The task: find, among 14 sheets that contain sulfur, a crystal whose electron affinity is 4.404 eV within 0.040 eV. We run r2SCAN+D3(BJ) in GPAW 26.7.0, one candidate at a time.

Earlier calculations provide the mean nearest-neighbour distance for every candidate, listed in the following table.

\begin{tabular}{lrr}
\hline
candidate & form & mean nearest-neighbour distance (Å) \\
\hline
Hf2SeS3 & 2 layers & 2.560 \\
WS2 & single layer & 2.406 \\
GaInS2 & 2 layers & 2.432 \\
GeS2 & 3 layers & 2.236 \\
Hf3Te2Se2S2 & 2 layers & 2.634 \\
MoSeS & single layer & 2.440 \\
InS & 2 layers & 2.519 \\
MoS2 & 2 layers & 2.401 \\
Sn2Se3S & single layer & 2.642 \\
ZrS2 & single layer & 2.564 \\
PtSnSe2S2 & 2 layers & 2.465 \\
Hf3SeS5 & 3 layers & 2.554 \\
Sn2SeS3 & single layer & 2.586 \\
HfSnS4 & 2 layers & 2.545 \\
\hline
\end{tabular}

Earlier results for sheets that contain sulfur show that those with a larger mean nearest-neighbour distance mostly have a larger electron affinity. We use this to choose the next candidate. First up is HfSnS4, which gives 6.278 eV. That is too high, so the next pick has a smaller mean nearest-neighbour distance: GeS2, at 2.236 Å. It gives 4.284 eV. Since that is too low, we choose MoS2, with a larger mean nearest-neighbour distance of 2.401 Å, and obtain 4.386 eV. This is the crystal we were after, found after three runs.